Here the task was to find, among 14 crystals that contain lead, a crystal with a transverse speed of sound of 1.75 km/s (tolerance 0.06 km/s). We worked through them one by one with PET-OMAD-S calculations in UPET 0.3.1.

We already had the mean atomic mass for each candidate, as the table below shows.

| candidate | structure | mean atomic mass (u) |
|---|---|---|
| SiPb2 | Imm2 | 147.49 |
| ZnPbTe2 | R-3m | 131.94 |
| Zn2SnPbSb2As2 | P1 | 106.25 |
| Sn2Pb2P2BrCl | P2/m | 103.64 |
| HgPbTeS | Pmm2 | 141.86 |
| CsPbI3 | cubic perovskite | 144.16 |
| SnPb3Te2Se2 | C2/m | 144.18 |
| PbZrO3 | cubic perovskite | 69.28 |
| Si4GePb2C5 | Cm | 54.95 |
| Ge4SnPb | I-4m2 | 102.74 |
| Ru4Si3Pb | R3 | 86.97 |
| SrCa3Pb12 | Im-3m | 168.39 |
| Mg2Pb | antifluorite | 85.27 |
| MgPb4TeSe4 | R3m | 129.66 |

We relied on a trend from earlier results for crystals that contain lead: a higher mean atomic mass mostly came with a lower transverse speed of sound.

We started with Ru4Si3Pb, which gave 2.75 km/s.

To bring the value down, the next pick had a higher mean atomic mass. It was SnPb3Te2Se2, whose mean atomic mass was 144.18 u, and the result was 1.68 km/s.

We drew a straight line through the last two points, which hit the target at a mean atomic mass of about 140.44 u. The closest remaining candidate was HgPbTeS (141.86 u), and it came out at 1.44 km/s.

For HgPbTeS the value went the wrong way, which showed that mean atomic mass did not tell the whole story. The search continued. Since the result was below the target, we moved to a lower mean atomic mass and took ZnPbTe2 (131.94 u), which gave 1.50 km/s.

To bring the value up, the next pick had a lower mean atomic mass. It was Zn2SnPbSb2As2, whose mean atomic mass was 106.25 u, and the result was 1.76 km/s.

So this crystal was the one, and the search ended.